The aim here is to find the biaxial strain in the (0001) plane at which Ag (hcp) has a density of 10.65 g/cm³, within 0.01 g/cm³. The calculations use PBEsol in the unnamed code. Runs exist for -0.5, 0, +0.5 and +1 % and for no other settings.

Starting at 0 %, we get 10.72 g/cm³. So far the result is too high. We know that stretching a crystal usually lowers its density, so the search moves to +0.5 %. That run gives 10.65 g/cm³. That result is within the tolerance, which ends the search.